This search concerns Al4Sb2AsP (Cm). We want its ionisation energy to come to 5.15 eV, within 0.01 eV, by choosing the thickness of a film with (010) faces. Each setting is calculated with PBEsol in VASP 6.6.1. The runs are limited to 4.1, 6.2, 8.3 and 10.4 Å.

We start at 8.3 Å. The result is 5.19 eV. This value is too high. One run does not show which way to go. So we make a second run at 10.4 Å. It gives 5.15 eV. The run at 10.4 Å gives 5.15 eV. That is close enough to 5.15 eV. We needed two runs in total.